This part of the data set asks which of 8 crystals that contain aluminium has a minimum direct gap of 3.881 eV, within 0.100 eV. The minimum direct gap is calculated for one candidate at a time with PBEsol in GPAW 26.7.0.

Earlier calculations give the mean nearest-neighbour distance for every candidate, as shown in the following table.

\begin{tabular}{lrr}
\hline
candidate & structure & mean nearest-neighbour distance (Å) \\
\hline
MgHfAl2O6 & P4/mmm & 1.955 \\
Al2Se3 & R3 & 2.356 \\
Al4CO4 & Cmc2\_1 & 1.813 \\
Al4AsP3 & Amm2 & 2.382 \\
Al3InAs4 & I-42m & 2.479 \\
YAlO3 & P6\_3/mmc & 1.935 \\
AlBiO4 & P3\_221 & 1.813 \\
AlHgBiTe4 & I-4 & 2.728 \\
\hline
\end{tabular}

Among crystals that contain aluminium, earlier results suggest that the minimum direct gap mostly falls as the mean nearest-neighbour distance rises. The search uses this to choose the next candidate.

The search starts with Al2Se3, whose minimum direct gap turns out to be 1.134 eV.

The last result is too low, so a crystal with a smaller mean nearest-neighbour distance is next: Al4CO4, whose mean nearest-neighbour distance is 1.813 Å. It gives 3.877 eV.

This crystal meets the target of 3.881 eV, which ends the search.